Which of 9 crystals with the fluorite structure has a density of 10.5 g/cm³, within 0.1 g/cm³? The density was calculated for one candidate at a time with RPBE in VASP.

The following table gives the previously known mean atomic mass for every candidate.

| candidate | mean atomic mass (u) |
|---|---|
| RhO2 | 44.97 |
| SnO2 | 50.24 |
| TcN2 | 41.67 |
| CdF2 | 50.14 |
| HfO2 | 70.16 |
| ZrO2 | 41.07 |
| NiSi2 | 38.29 |
| BaF2 | 58.44 |
| CaF2 | 26.02 |

Earlier results for crystals with the fluorite structure show that those with a higher mean atomic mass mostly have a higher density. This tendency guides the choice of the next candidate. For CdF2, the first candidate, the calculated density is 5.7 g/cm³. The value lies below the target. HfO2, whose mean atomic mass is higher at 70.16 u, is therefore calculated next and gives 10.5 g/cm³. Since the value is within the tolerance, this crystal is identified as the one sought, and no further candidates need to be examined.